### The in-plane stress of Hf2NbMoN4 (P3m1) as a function of biaxial strain in the (0001) plane

Calculations with PBE, run in VASP 6.6.1, were set up to find the biaxial strain in the (0001) plane at which the in-plane stress of Hf2NbMoN4 (P3m1) reached 6.875 GPa, give or take 0.700 GPa. Only a fixed set of settings was available for the simulations: -1.6, -0.8, +0.8 and +1.6 %.

The first run, at +0.8 %, gave 3.443 GPa. With the current value too low, the search drew on a basic fact: more stretching needs more tensile stress. Following it, the next run was made at +1.6 % and gave 6.420 GPa. That was close enough to 6.875 GPa, and the search ended after two runs.